# Tuning the volume per atom of GeSnS4 (I-4) by varying the share of S replaced by Te

This section finds the share of S replaced by Te that gives GeSnS4 (I-4) a volume per atom of 31.524 Å³, within 0.400 Å³. All runs used PBEsol as implemented in VASP 6.6.1. Only 0, 25, 50, 75 and 100 % are available as settings for the runs.

The run at 25 % gives 28.287 Å³. The value is too low, and one run does not show which way to go. A run at 50 % gives 30.620 Å³. We went further in the same direction, to 100 %. This gives 33.782 Å³. From a straight line through the last two results, the target lies at about 64 %. At 75 %, the closest setting, the value is 31.742 Å³. This is within the tolerance, and the search ends.